### Tuning the mean nearest-neighbour distance of In2HgSe4 (I-4) by share of In replaced by Ga

At which share of In replaced by Ga does the mean nearest-neighbour distance of In2HgSe4 (I-4) equal 2.470 Å, within 0.005 Å? r2SCAN calculations in VASP 6.6.1 are used to answer this. Runs are available at 0, 25, 50, 75 and 100 % and at no intermediate or further settings.

At 50 %, the first calculation gives 2.489 Å. This is too high. Since one run does not show which direction to go, a second run is made at 100 %. It gives 2.460 Å.

A straight line through the last two runs reaches the target at about 83 %. The nearest available setting is 75 %, which gives 2.472 Å. Since this is close enough to 2.470 Å, the search is complete.